## Finding the biaxial strain in the (0001) plane that gives SiO2 (P6_422) the wanted volume per atom

Using PBE in VASP 6.6.1, we look for the biaxial strain in the (0001) plane at which SiO2 (P6_422) reaches a volume per atom of 14.254 Å³, allowing 0.030 Å³ either way. Only a fixed set of settings is available for runs, namely 0, +1.5, +3 and +4.5 %.

The first result, at 0 %, is 14.026 Å³. Given that stretching a crystal usually gives it more volume, and with the last value too low, the search moves on to +3 %. That run gives 14.333 Å³. The target lies between the results at 0 % and +3 %, so we try +1.5 %, which lies between them. It gives 14.188 Å³. So the target of 14.254 Å³ is bracketed by two neighbouring settings, +1.5 % and +3 %, without either being close enough. The closest result is 14.188 Å³, for +1.5 %. A linear estimate between the two puts the crossing at about +2.2 %.